Looking through crystals that contain indium for the target linear thermal expansion coefficient at 300 K

We go through 10 crystals that contain indium one at a time, computing the linear thermal expansion coefficient at 300 K with PBEsol in Quantum ESPRESSO, until one lands within 0.50 ×10⁻⁶/K of 14.08 ×10⁻⁶/K. Earlier calculations give the shear modulus for each candidate, listed in the table below.

| candidate | shear modulus (GPa) |
|---|---|
| AlInP2 (R3m) | 38.0 |
| InCuO2 (P6_3/mmc) | 37.4 |
| LiInGe (half-Heusler) | 36.8 |
| LiInSi (half-Heusler) | 43.9 |
| InPd (CsCl type) | 33.9 |
| InPd3 (Cu3Au type) | 48.8 |
| LiInSn (half-Heusler) | 23.4 |
| Sc3InN4 (I4/mmm) | 139.3 |
| InAg3 (Cu3Au type) | 27.1 |
| ScInAu2 (Heusler) | 29.2 |

The choice follows a trend from earlier results: in crystals that contain indium, the shear modulus and linear thermal expansion coefficient at 300 K mostly move in opposite directions, so a higher shear modulus points to a smaller linear thermal expansion coefficient at 300 K.

We start with LiInGe and get 16.68 ×10⁻⁶/K.

We need a lower value and turn to InPd3, with a higher shear modulus of 48.8 GPa. It returns 11.98 ×10⁻⁶/K.

We fit a straight line to the last two results and find a shear modulus of about 43.4 GPa. Among the rest, LiInSi (43.9 GPa) is nearest. It gives 14.31 ×10⁻⁶/K.

That matches 14.08 ×10⁻⁶/K, and the search ends with this crystal after three runs.